To establish the biaxial strain in the (001) plane at which the density of states near the Fermi level of TiWO4 (I-4m2) equaled 0.403 states/eV per atom to within 0.008 states/eV per atom, a series of PBEsol+U calculations was run in ABINIT. Structural relaxation had been performed beforehand with r2SCAN. Only the settings -1.5, 0, +1.5 and +3 % were available for the calculations.

At 0 %, the initial run resulted in 0.295 states/eV per atom. The first value was too low. To find the direction of change, a run at -1.5 % was added, yielding 0.257 states/eV per atom. A straight line through the last two runs reached the target at about +4.3 %. The nearest available setting, +3 %, gave 0.408 states/eV per atom. The target of 0.403 states/eV per atom was thus met within the tolerance, and no further runs were made.